### Tuning the lattice parameter c of Si3GeO8 (C2/m) by share of Si replaced by Hf

To find the share of Si replaced by Hf at which Si3GeO8 (C2/m) had a lattice parameter c of 4.24 Å, within 0.02 Å, a series of PBEsol calculations was run in Quantum ESPRESSO 7.5. Runs were possible at 0, 33.3, 66.7 and 100 % and at no intermediate or further settings.

The search began at 33.3 %, which gave 4.41 Å. The value lay above the target, but one run did not indicate the direction of change. A second run at 66.7 % gave 4.59 Å. Drawing a straight line through the last two results placed the target near 2 %. The closest setting available was 0 %, and it gave 4.25 Å. The result lay within the tolerance of the target, so the search for 4.24 Å was complete after three runs.